**A screen of crystals of space group P3m1 that contain nitrogen by minimum direct gap**

The candidates are 9 crystals of space group P3m1 that contain nitrogen, and the target is a minimum direct gap of 4.49 eV, within 0.10 eV. Calculations with G0W0@LDA in ABINIT treat them one at a time. The crystal structures had been relaxed beforehand with PBE. The table gives the known mean atomic mass of every candidate.

| candidate | mean atomic mass (u) |
|---|---|
| GaInN2 | 53.1 |
| YScAlN3 | 33.8 |
| InBN2 | 38.4 |
| ScInPN | 51.2 |
| ScAlN2 | 25.0 |
| InAlN2 | 42.5 |
| YScGaN3 | 40.9 |
| Al2GaN3 | 27.6 |
| YScInN3 | 48.5 |

Within crystals of space group P3m1 that contain nitrogen, those with a higher mean atomic mass have mostly shown a smaller minimum direct gap in earlier results, and the selection follows this rule.

First, InBN2 is calculated, giving a minimum direct gap of 1.61 eV. Since the result falls short of the target, the next choice is ScAlN2, whose mean atomic mass of 25.0 u is lower. It yields 4.46 eV. This is the crystal sought, and the search ends.